# Reaching a target lattice parameter a in CoCuAgSn (F-43m) by varying the pressure

Which pressure gives CoCuAgSn (F-43m) a lattice parameter a of 6.2044 Å, within 0.0080 Å? We find out by calculation with SevenNet-0 in SevenNet. Runs are available only at 0, 2.5, 5, 7.5 and 10 GPa.

The starting point is 0 GPa. There the value is 6.2866 Å. So far the value is too high. We know that pressure usually shortens the lattice parameters. The search therefore moves to 2.5 GPa. The result is 6.2427 Å. By a linear estimate, the target lies at about 4.7 GPa. The nearest setting available is 5 GPa, which yields 6.2036 Å. This falls within the tolerance. No further runs are needed.

For reference, the next table gathers all of these runs in the order in which they were done.

| pressure (GPa) | a (Å) |
|---|---|
| 0 | 6.2866 |
| 2.5 | 6.2427 |
| 5 | 6.2036 |